## Matching the band gap of SnC (P6_3mc) to a target value through the strain along [0001] under uniaxial stress

For SnC (P6_3mc), the strain along [0001] under uniaxial stress giving a band gap of 0.66 eV (within 0.01 eV) is determined by a series of PBEsol runs in GPAW 26.7.0. No settings other than -1.2, 0, +1.2 and +2.4 % were considered in the runs.

A first run at +1.2 % gives 0.77 eV. The value is too high. Since one run does not show which way to go, a second run is made at +2.4 %, giving 0.66 eV. This is within the tolerance, and the search is ended.